At what biaxial strain in the (0001) plane does ZrSiC2 (P6_3mc) have a volume per atom of 13.111 Å³, to within 0.020 Å³? I find out with calculations in UPET 0.3.1, using PET-OMAD-S. Only the settings -0.75, 0, +0.75 and +1.5 % are open to calculation.

A first calculation at 0 % yields 13.238 Å³. The value so far is too high. Since stretching a crystal usually gives it more volume, I move to -0.75 %, which gives 13.110 Å³.

The result falls inside the tolerance, and I stop the search at this point. By interpolating between the runs I estimate that exactly 13.111 Å³ is reached at about -0.744 %.